# Finding the right share of V replaced by Ta for the volume per atom of VB2 (P6/mmm)

For VB2 (P6/mmm), we want a volume per atom of 8.74 Å³ (within 0.07 Å³) and ask which share of V replaced by Ta gives it. Calculations with r2SCAN in the unnamed code were used to find out. The calculations could be done at 0, 33.3, 66.7 and 100 % only.

The run at 33.3 % comes out at 8.29 Å³. Since this is too low and we do not yet know which way the value changes, we also ran 100 %, which gives 9.12 Å³. A linear estimate based on the last two runs gives about 69 %. We ran 66.7 %, as close to that as possible, and obtained 8.74 Å³. That is within the tolerance, so the search stops here.